At which biaxial strain in the (001) plane does CoSi (P2_13) have a density of 6.21 g/cm³, within 0.01 g/cm³? The calculations below, done with GFN1-xTB in tblite, answer this. Runs are possible only at -1, -0.5, 0, +0.5 and +1 %.

Run one, at 0 %: 6.29 g/cm³. The value so far is too high. Since stretching a crystal usually lowers its density, the next run was +0.5 %, which gave 6.25 g/cm³. The last two runs give a linear estimate of about +1.00 %. The next run is at +1 %, the nearest setting, and gives 6.22 g/cm³. This meets the target of 6.21 g/cm³ within the tolerance, and the search stops after three runs.

The table lists every run from the steps above, in order.

| strain (%) | density (g/cm³) |
|---|---|
| 0 | 6.29 |
| 0.5 | 6.25 |
| 1 | 6.22 |